Picking a crystal from crystals of three elements by its band gap

Among 15 crystals of three elements, we look for one with a band gap of 2.02 eV, to within 0.10 eV. Calculations use revPBE in FLEUR, one candidate per run. These calculations start from structures that had already been relaxed with PBE.

Below, each candidate appears with its mean atomic mass, which is already known.

```json
[
  {"candidate": "YZnSn (Imma)", "mean atomic mass (u)": 91},
  {"candidate": "Ag5Pb2O6 (P-31m)", "mean atomic mass (u)": 81},
  {"candidate": "SrTiO3 (Amm2)", "mean atomic mass (u)": 37},
  {"candidate": "AlGaO3 (C2/m)", "mean atomic mass (u)": 29},
  {"candidate": "VRe2Sn (Ama2)", "mean atomic mass (u)": 136},
  {"candidate": "Zr2TiO6 (P-3m1)", "mean atomic mass (u)": 36},
  {"candidate": "NaAu3Se2 (P-3m1)", "mean atomic mass (u)": 129},
  {"candidate": "Al3NiPt (P3m1)", "mean atomic mass (u)": 67},
  {"candidate": "InCd2N (Cmcm)", "mean atomic mass (u)": 88},
  {"candidate": "BaTiO3 (P4mm)", "mean atomic mass (u)": 47},
  {"candidate": "MoSiGe (I4mm)", "mean atomic mass (u)": 66},
  {"candidate": "ZrHfN2 (P4/mmm)", "mean atomic mass (u)": 74},
  {"candidate": "Sc5GaN6 (C2/m)", "mean atomic mass (u)": 32},
  {"candidate": "Na8SeS3 (Pm-3m)", "mean atomic mass (u)": 30},
  {"candidate": "Sc2GaN3 (Immm)", "mean atomic mass (u)": 34}
]
```

Earlier results for crystals of three elements show that those with a higher mean atomic mass mostly have a smaller band gap. We use this to guide the choice.

We start with VRe2Sn. Its band gap comes out as 0.00 eV.

Because the result is too low, ZrHfN2 is calculated next. Its mean atomic mass of 74 u is lower, and it yields 0.00 eV.

That's too low, so next is a crystal with a lower mean atomic mass: AlGaO3, at 29 u. It gives 3.24 eV.

Drawing a straight line through the two latest results gives a mean atomic mass of about 46 u. We take BaTiO3, at 47 u the closest of those left, and get 1.84 eV.

A straight line through the last two results puts the target at a mean atomic mass of about 45 u. Of the remaining candidates, SrTiO3 comes closest, with 37 u, and gives 2.06 eV.

The value is within the tolerance, so the search ends with this crystal after five runs.